**Strain along [001] under uniaxial stress and the uniaxial stress of EuNb2O6 (P4/mmm)**

The aim was to find the strain along [001] under uniaxial stress that brings the uniaxial stress of EuNb2O6 (P4/mmm) to 4.77 GPa, within 0.60 GPa. I calculated it with SevenNet-0 in SevenNet 0.13.0. Calculations are possible at -2, -1, +1 and +2 % only, and at no other setting.

My first run was at −1 %, and the result is −2.94 GPa. So far the value is too low. Since more stretching needs more tensile stress, I moved to +1 %, which gives 2.58 GPa. Taking the last two runs and joining them by a straight line gives about +1.8 % for the target. Running +2 %, the closest available, gives 4.82 GPa. The result meets the target of 4.77 GPa within the tolerance, so the search ends after three runs.

The table below records every run, in the order in which I performed them.

<table>
<tr><th>strain (%)</th><th>uniaxial stress (GPa)</th></tr>
<tr><td>−1</td><td>−2.94</td></tr>
<tr><td>1</td><td>2.58</td></tr>
<tr><td>2</td><td>4.82</td></tr>
</table>